Which of the crystals of two elements has the wanted band gap

Which of 11 crystals of two elements has a band gap of 1.9 eV, within 0.2 eV? The band gap is calculated with PBEsol in Elk, one candidate at a time. The atomic positions and cells come from an earlier relaxation with r2SCAN. We already know the mean atomic mass of all candidates. Here it is:

\begin{tabular}{lr}
\hline
candidate & mean atomic mass (u) \\
\hline
NbSi2 (P6/mmm) & 49.69 \\
MgPd (CsCl type) & 65.36 \\
BeSe (zinc blende) & 43.99 \\
InO (I4/mmm) & 65.41 \\
Na2Se (antifluorite) & 41.65 \\
HfS (WC type) & 105.28 \\
AlN (wurtzite) & 20.49 \\
Y2O3 (P-3m1) & 45.16 \\
ReW3 (Immm) & 184.43 \\
WO3 (ReO3 type) & 57.96 \\
In2Cu (antifluorite) & 97.73 \\
\hline
\end{tabular}

In earlier results for crystals of two elements, those with a higher mean atomic mass mostly had a smaller band gap. This rule shapes which candidate comes next.

The first calculation is for NbSi2. It yields 0.0 eV. That is too low, so the next candidate should have a lower mean atomic mass. The choice is AlN, whose mean atomic mass is 20.49 u. It gives 4.2 eV. Drawing a straight line through the last two results suggests a mean atomic mass of about 36.48 u. Next is Na2Se, which comes nearest with 41.65 u. It returns 2.0 eV. That result is close enough to the target of 1.9 eV. The search ends with this crystal.